The task: find, among 11 films that contain niobium, one with a density of states near the Fermi level of 0.488 states/eV per atom, to within 0.020 states/eV per atom. Each candidate is calculated separately with PBE in CP2K 2026.2.

From earlier calculations, the mean nearest-neighbour distance of each candidate is known:

```
candidate       crystal structure                     film  mean nearest-neighbour distance (Å)
NbWO4(100)                      –   11 Å, O at the surface                                 1.96
NbW2(001)                  I4/mmm                    9.7 Å                                 2.70
Nb2ReMo2(100)                   –  13 Å, Re at the surface                                 2.63
ZrTiNb2N4(010)               C2/m                    4.7 Å                                 2.06
NbRuO2(110)                     –   8 Å, Ru at the surface                                 2.03
NbSi2(0001)                P6_422                   11.0 Å                                 2.59
NbN(10-10)              NiAs type                   10.2 Å                                 2.17
NbC(001)                rock salt                   11.1 Å                                 2.18
Nb3Mo4(110)                  C2/m                    9.2 Å                                 2.63
TaNbAsP(010)                 Imm2                    5.1 Å                                 2.52
NbGe2(001)                 I4/mmm                    4.2 Å                                 2.64
```

Earlier results for films that contain niobium give a useful rule. A larger mean nearest-neighbour distance mostly comes with a higher density of states near the Fermi level. So the mean nearest-neighbour distance guides the choice.

We start with Nb3Mo4(110). The result is 1.003 states/eV per atom.

This is too high. So the next crystal should have a smaller mean nearest-neighbour distance. We take NbN(10-10), with mean nearest-neighbour distance 2.17 Å. It gives 0.493 states/eV per atom.

The result is within the tolerance of the target. We have found the crystal.